This section describes how I searched for the pressure at which the density of Zr2HfNb2N5 (R3m) equals 9.35 g/cm³ within 0.02 g/cm³, with calculations at the r2SCAN level in VASP 6.6.1. Only 0, 4, 8, 12 and 16 GPa can be used as settings.

The first run, at 0 GPa, gives 8.98 g/cm³. I found the value to be too low. As pressure raises the density, the next setting to try was 8 GPa, and it gave 9.22 g/cm³. A straight line through the last two runs reaches the target at about 12.3 GPa. The nearest available setting is 12 GPa, which gives 9.34 g/cm³. The value is within the tolerance, so the search was complete after three runs.